**Screening crystals of space group Imm2 by minimum direct gap**

The task is to find which of 10 crystals of space group Imm2 has a minimum direct gap of 1.837 eV, within 0.060 eV. We calculate the minimum direct gap for one candidate at a time with PBE in GPAW 26.7.0. We did not relax the structures with the same method. They had already been relaxed with PBEsol. The table below lists the mean atomic mass of each candidate, which is already known.

```
candidate     mean atomic mass (u)
Mg2Cd2SiGeO8                  35.9
AlGaInSb3                     96.1
MgZnHgTe3                    112.2
Cd5TeSe2S2                    91.2
Mg3TeSeS                      51.9
Al3SbAs2                      58.8
Al2GaAs3                      58.1
Cs2TiBr2Cl4                   68.4
Sc2GeTe2Se2                   82.2
Al2GaAs2P                     50.8
```

For crystals of space group Imm2, earlier results suggest that the mean atomic mass and the minimum direct gap move in opposite directions: a higher mean atomic mass mostly means a smaller minimum direct gap. The choice of candidate follows this rule.

The first candidate is Al2GaAs3, and its minimum direct gap comes out as 1.459 eV. To bring the result up, we choose Al2GaAs2P, whose mean atomic mass of 50.8 u is lower. Its result is 1.547 eV. The value is below the target, so we go to a lower mean atomic mass. Mg2Cd2SiGeO8, with 35.9 u, gives 1.819 eV. This is the crystal we were looking for, so the search stops here.